Setting the volume per atom of CdPTe3 (C2/m) through the biaxial strain in the (001) plane

The volume per atom of CdPTe3 (C2/m) should reach 30.4 Å³, within 0.1 Å³. The biaxial strain in the (001) plane needed for this is found from PBE+D3(BJ) calculations in VASP 6.6.1. Calculations are available only at the following settings: 0, +1.2, +2.4 and +3.6 %.

The first run, at 0 %, gives 29.9 Å³. Because stretching a crystal usually gives it more volume and the value so far is too low, +1.2 % is the setting to try next. It gives 30.5 Å³. The target of 30.4 Å³ is thus met within the tolerance, and the search stops here.